At which biaxial strain in the (0001) plane does the volume per atom of YScInN3 (P3m1) come to 12.75 Å³, within 0.06 Å³? Calculations with PBE in the unnamed plane-wave code answer this. Calculations can be run only at the following settings: -3, -1.5, 0, +1.5 and +3 %.

The first run, at 0 %, gives 13.07 Å³. So far the result is too high. It is known that stretching a crystal usually gives it more volume, and this points to -1.5 % as the next setting. That run gives 12.78 Å³. With this result inside the tolerance, the search for 12.75 Å³ is complete after two runs.